There are 11 crystals of space group P-6m2 to choose from. We look for one with a mean nearest-neighbour distance of 2.71 Å, within 0.04 Å, calculating one candidate at a time with PBE in ABINIT.

We know the mean atomic mass of all candidates beforehand. It is given in the table.

| candidate | mean atomic mass (u) |
|---|---|
| In3Ag | 113.1 |
| ZnSiN2 | 30.4 |
| Ga2CO | 41.9 |
| In2CO | 64.4 |
| Ti4ZnGaC2 | 43.8 |
| NiPtRu2 | 114.0 |
| AlGaPN | 35.4 |
| InAgPCl | 72.3 |
| TaW2N3 | 98.4 |
| Al2CO | 20.5 |
| BaLiBi | 117.8 |

In earlier results for crystals of space group P-6m2, the mean atomic mass and the mean nearest-neighbour distance mostly rise together, so a higher mean atomic mass points to a larger mean nearest-neighbour distance. This rule informs the choice.

A first calculation for Al2CO gives a mean nearest-neighbour distance of 2.01 Å. The result falls short of the target. We therefore turn to InAgPCl, whose mean atomic mass of 72.3 u is higher. Its value is 2.70 Å. This value is close enough to the target of 2.71 Å. The search among the crystals ends here.